At which strain along [0001] under uniaxial stress does the uniaxial stress of LaRu3Si2 (P6/mmm) reach -0.85 GPa, within 0.04 GPa? I answer this question with PBE calculations in the unnamed plane-wave code. I can only run the calculation at the following settings: -3, -1.5, +1.5 and +3 %.

My first run is at +1.5 %. The result is 2.24 GPa. My result is too high at this point. Since more stretching needs more tensile stress, the next setting should be -1.5 %. It gives -0.76 GPa.

The direction was right and the step too small. At -3 %, further on, the value is -0.85 GPa. That meets the tolerance, and the search is complete.